For SnPb2S3 (Immm), the biaxial strain in the (001) plane is changed until the density is 6.197 g/cm³, within 0.020 g/cm³. All runs are done with PBE in CP2K 2026.2. Only the values 0, +1.5, +3 and +4.5 % can be sampled in the calculations.

At +3 %, the first run gives 6.317 g/cm³. The value so far is too high. We know that stretching a crystal usually lowers its density. The next run therefore used +4.5 %. It gave 6.201 g/cm³. The value is within the tolerance. No further runs are needed. The search took two runs.